The aim was to find which of 8 crystals with the zinc-blende structure had a minimum direct gap of 8.90 eV, within 0.08 eV. The minimum direct gap was calculated for one candidate at a time with PBEsol+D3(BJ) in SIESTA 5.4.2.

Earlier calculations had already given the mean nearest-neighbour distance of every candidate. These values are listed below.

| candidate | mean nearest-neighbour distance (Å) |
|---|---|
| CuCl | 2.283 |
| MgSe | 2.563 |
| BN | 1.561 |
| GaSb | 2.635 |
| CdSe | 2.600 |
| ZnS | 2.313 |
| GaN | 1.944 |
| AlSb | 2.653 |

The candidates were ordered using earlier results for crystals with the zinc-blende structure: in those, a larger mean nearest-neighbour distance mostly meant a smaller minimum direct gap.

1. GaSb came first and gave a minimum direct gap of 0.21 eV.
2. The value was below the target. A smaller mean nearest-neighbour distance was needed, and BN, at 1.561 Å, gave 8.88 eV.

This was the crystal that was sought, and the search stopped after two runs.